This section looks for the strain along [0001] under uniaxial stress that gives Co2NiCu2 (P3m1) a mean nearest-neighbour distance of 2.480 Å, within 0.001 Å. All runs use PET-OMat-S in UPET. Calculations are available only at -1.5, -0.75, 0, +0.75 and +1.5 %.

A first calculation at 0 % yields 2.473 Å. A result that is too low calls for a change of setting. The change is chosen because stretching a crystal usually moves its atoms apart. +1.5 % is taken next. It yields 2.480 Å. This is within the tolerance. The search ends here.